Finding the pressure that gives Fe7NiB4 (Amm2) a chosen mean nearest-neighbour distance

At what pressure does the mean nearest-neighbour distance of Fe7NiB4 (Amm2) reach 2.0972 Å, within 0.0010 Å? We answer this with calculations using PBE in the unnamed plane-wave code. Only the following settings are available for runs: 0, 2.5, 5 and 10 GPa.

A first calculation at 0 GPa yields 2.1192 Å.

Our current result is too high. We know that pressure usually brings the atoms closer together, and this tells us to move to 2.5 GPa. There the value is 2.1141 Å.

If the value changes linearly, the target lies at about 10.8 GPa. So we take 10 GPa, the nearest setting, and find 2.0968 Å.

Since this is within the tolerance, the search is finished after three runs.